I search 14 crystals with the Heusler structure for a minimum optical phonon frequency of 76 cm⁻¹, within 5 cm⁻¹. Each candidate gets its own SevenNet-l3i5 calculation in SevenNet. From earlier calculations, the candidates have the following values of volume per atom.

| candidate | volume per atom (Å³) |
|---|---|
| Ru2SiAs | 13.496 |
| VFeRu2 | 13.537 |
| MgScCu2 | 16.064 |
| MnAg2Sn | 18.785 |
| Cr2CoPb | 15.260 |
| MnFe2Si | 10.904 |
| CoNi2Si | 10.465 |
| FeNi2Si | 11.480 |
| Cu2PdSn | 15.099 |
| Ni2WSn | 14.186 |
| AlNiRu2 | 12.976 |
| AlNiCu2 | 12.012 |
| Li2InSn | 20.060 |
| LiAg2As | 17.291 |

For crystals with the Heusler structure, earlier results show the minimum optical phonon frequency mostly falling as the volume per atom rises. I use this to pick the next candidate.

First comes Ru2SiAs. Its minimum optical phonon frequency is 103 cm⁻¹. Too high, so I move to a larger volume per atom. Cu2PdSn has 15.099 Å³ and comes out at 79 cm⁻¹. This meets the target 76 cm⁻¹ within the tolerance, and the search ends with this crystal.